Runs with PET-MAD-S 1.6 in UPET are used to find a crystal with a mean nearest-neighbour distance of 2.64 Å, within 0.02 Å. There are 8 crystals of space group Fm-3m to choose from, and they are calculated one at a time. The candidates and their known mean atomic mass are listed below.

```
candidate  mean atomic mass (u)
LiInW2O6                   58.5
Rb2TlWF6                   67.3
Y6ZnGaC2                   69.3
Ba2ZrPbO6                  66.9
Ba2ZrTiO6                  51.0
Rb2WCl6                    63.1
ScInAg2F6                  49.0
Ta3W                      181.7
```

The choice of candidates is guided by earlier results. For crystals of space group Fm-3m, those with a higher mean atomic mass mostly have a larger mean nearest-neighbour distance. The search starts with Ba2ZrPbO6. The result is 2.28 Å. The target is higher than this. A higher mean atomic mass is needed. Ta3W, with 181.7 u, yields 2.83 Å. Too high a value calls for a lower mean atomic mass. The next candidate is Y6ZnGaC2, at 69.3 u. The result is 2.63 Å. This value is close enough to the target. No further crystal is checked.